Which of the crystals of four elements has the wanted band gap

Task: among 8 crystals of four elements, find one with a band gap of 4.89 eV, within 0.10 eV. The band gap is calculated one candidate at a time with OFR2 in VASP 6.6.1.

Known from earlier calculations, the formation energy values of the candidates are as follows.

| candidate | structure | formation energy (eV/atom) |
|---|---|---|
| Ba2TiSnO6 | Fm-3m | −2.8244 |
| BeCu2GeSe4 | I-4 | −0.4112 |
| Be2SiGeP4 | I-4 | −0.3604 |
| Hf2SiGeO8 | I-4m2 | −2.9741 |
| AlGaSbAs | R3m | −0.2714 |
| Ba2TaAlO6 | Fm-3m | −3.1533 |
| In3BP2N2 | P-4m2 | −0.0647 |
| ZrHfNb2N4 | P3m1 | −1.6452 |

Among crystals of four elements, those with a higher formation energy mostly have a smaller band gap, according to earlier results. The choice follows that.

To begin, AlGaSbAs was calculated. It gives 0.00 eV.

The last result is below the target, so the search moves to a lower formation energy. Hf2SiGeO8, with −2.9741 eV/atom, gives 4.95 eV.

With this result, the crystal sought is identified.